# Searching crystals of space group Cm that contain oxygen for a given Young's modulus

The question: which of 10 crystals of space group Cm that contain oxygen has a Young's modulus of 45.3 GPa, within 5.0 GPa? We calculate the Young's modulus with MACE-MPA-0+D3(BJ) in MACE 0.3.16, one candidate at a time.

From earlier calculations we already know the volume per atom of each candidate:

```
candidate,volume per atom (Å³)
LaLu5ScAlO12,13.034
MgZn2Be2O5,9.680
CdSn5O6,18.012
Sc2HfSiO7,13.085
HfIn2GeO7,14.329
Al2SiGeO7,10.591
MgSn5O6,17.905
Ti3VO8,12.031
Li4Sn2SO5,13.221
ScAl3O6,10.116
```

For crystals of space group Cm that contain oxygen, earlier results suggest a simple rule: a larger volume per atom mostly means a lower Young's modulus. We follow it here.

Our first calculation, for MgZn2Be2O5, gives 163.4 GPa. Above the target, so we choose HfIn2GeO7, whose volume per atom of 14.329 Å³ is larger, and obtain 102.7 GPa. Too high, so we move to a larger volume per atom and try MgSn5O6 (17.905 Å³), which gives 43.9 GPa. That matches 45.3 GPa within the tolerance, so this crystal is our answer.